Search over pressure for the target lattice parameter a of HgCdTe2 (P3m1)

The question is which pressure gives HgCdTe2 (P3m1) a lattice parameter a of 4.51 Å, within 0.01 Å. It was answered by calculations with Stillinger-Weber in LAMMPS 22 Jul 2025. Bear in mind that we can only look at 0, 1, 2 and 4 GPa, since those are the settings for which runs can be done here.

The first run, at 0 GPa, gives 4.57 Å.

The value so far is too high. Since pressure usually shortens the lattice parameters, the next setting to try is 2 GPa, which gives 4.51 Å. That meets the target within the tolerance, which ends the search after two runs.